Selecting among crystals that contain antimony by minimum optical phonon frequency

Among 12 crystals that contain antimony, one is sought whose minimum optical phonon frequency is 60 cm⁻¹, within 3 cm⁻¹. Each candidate is calculated in turn, using PBEsol in VASP 6.6.1.

The following table collects known values. It lists the volume per atom of each candidate, as found in earlier calculations.

\begin{tabular}{lrr}
\hline
candidate & structure & volume per atom (Å³) \\
\hline
CsSbP2O8 & P-3 & 15.651 \\
B3Sb2As & I-4m2 & 16.453 \\
Al7Sb2As2P3 & R3m & 23.506 \\
Tl2BiSbSe4 & C2/m & 28.125 \\
Ru3Sb & Pmmn & 14.809 \\
SrSb2O6 & P-31m & 14.562 \\
In2BSb2As & I-4m2 & 26.434 \\
SnSb3 & R-3m & 29.020 \\
Pt2SbAs & P-6m2 & 19.151 \\
InAlSb2 & I-42d & 31.794 \\
B3BiSbAs & P3m1 & 17.230 \\
Al2GaBSb4 & Pmm2 & 26.060 \\
\hline
\end{tabular}

Earlier work on crystals that contain antimony gives a rule. A larger volume per atom mostly means a lower minimum optical phonon frequency. The search follows this rule. The search starts with In2BSb2As. It gives 29 cm⁻¹. Since this is too low, Pt2SbAs is chosen next. Its volume per atom, 19.151 Å³, is smaller. It gives 51 cm⁻¹. A linear estimate from the last two results places the target near a volume per atom of 16.172 Å³. The closest remaining candidate is B3Sb2As (16.453 Å³). It gives 116 cm⁻¹. By a linear estimate, the target needs a volume per atom of about 18.777 Å³. Among the remaining crystals, B3BiSbAs is closest (17.230 Å³). It gives 70 cm⁻¹. The wanted volume per atom lies between 17.230 Å³ and 19.151 Å³, judging by the results and the rule that guided the search. No untried candidate falls in this range. The search therefore ends here, after four runs. The closest value was 51 cm⁻¹, for Pt2SbAs.